Our aim was to identify, among 11 crystals that contain manganese, a crystal with a net spin moment per atom of 0.5 μB to within 0.1 μB. Each candidate's net spin moment per atom was calculated in turn with revPBE in SIESTA. Structural relaxation had already been carried out with PBEsol before these values were calculated. The density of states near the Fermi level of each candidate is known from earlier calculations and is listed in the table below.

| candidate | DOS within 0.2 eV of the Fermi level (states/eV per atom) |
|---|---|
| MnFeNiPt (Pmmm) | 1.2 |
| MnWMoB2 (Cmmm) | 0.4 |
| MnNiPdGe (F-43m) | 0.5 |
| MnCoNiPd (Pmm2) | 0.7 |
| MnNiRhGe (F-43m) | 0.8 |
| MnNi2Sn (Heusler) | 0.6 |
| MnFe3Co2 (P-3m1) | 0.9 |
| MnCoPt2B2 (Cm) | 0.7 |
| Mn2Fe5Ni (Amm2) | 1.5 |
| MnO2 (P4_2/mnm) | 0.2 |
| Mn2ZnAl (P4/mmm) | 0.7 |

The selection was guided by the trend seen earlier for crystals that contain manganese, in which a higher density of states near the Fermi level mostly comes with a larger net spin moment per atom.

Our starting point was Mn2ZnAl, for which the calculation gave 1.3 μB. The result was too high. We therefore chose a candidate with a lower density of states near the Fermi level, MnO2 with 0.2 states/eV per atom, and obtained 0.0 μB. A linear estimate from the latest two points places the target at a density of states near the Fermi level of about 0.4 states/eV per atom, and MnWMoB2, whose density of states near the Fermi level of 0.4 states/eV per atom is closest among those left, gave 0.4 μB. With this result the sought crystal had been found, and no further candidates were examined.